Finding the share of Y replaced by In that gives YCuO2 (R-3m) its target band gap

This part of the work searches over share of Y replaced by In for YCuO2 (R-3m) until its band gap matches 0.309 eV to within 0.100 eV, using PBEsol calculations in VASP. We can carry out the calculations at 0, 33.3, 66.7 and 100 %, and at no other settings.

The first run, at 66.7 %, gives 1.081 eV.

Too high so far. To see which way the value moves, we ran a second point at 0 % and got 2.622 eV.

The value moved away from the target, so the next run is on the other side, at 100 %, giving 0.359 eV.

We are now within the tolerance of the target, so no further runs are needed. In total the search took three runs.